# Ga2In3Sb3As2 (Cm): adjusting strain along [100] under uniaxial stress to reach a set mean nearest-neighbour distance

This search aimed to find the strain along [100] under uniaxial stress that brings the mean nearest-neighbour distance of Ga2In3Sb3As2 (Cm) to 2.6008 Å, within 0.0009 Å. All runs used PBEsol in VASP. Only the settings -1.5, -0.75, 0, +0.75 and +1.5 % were available for the runs.

Starting at 0 %, we obtained 2.5913 Å. Because stretching a crystal usually moves its atoms apart and the last result was too low, the next setting followed directly: +1.5 %. Its run gave 2.6010 Å.

This was within the tolerance, so the search ended after two runs. An interpolation between the runs gave about +1.469 % as the setting for exactly 2.6008 Å.